Our task is to locate the biaxial strain in the (001) plane that brings the in-plane stress of HfSi2GeSn2N8 (Pm) to 1.640 GPa, within 0.400 GPa, by means of PET-OMAD-S calculations in UPET. The search is restricted to the settings at which runs can be performed, namely -1.6, -0.8, +0.8 and +1.6 %.

Starting at -0.8 %, we obtain -1.778 GPa. We know from physics that more stretching needs more tensile stress. With the present value too low, the appropriate next setting is +0.8 %, and the calculation there gives 1.838 GPa. This agrees with the target within the tolerance, and the search concludes. For reference, interpolation between the runs gives about +0.712 % as the setting for exactly 1.640 GPa.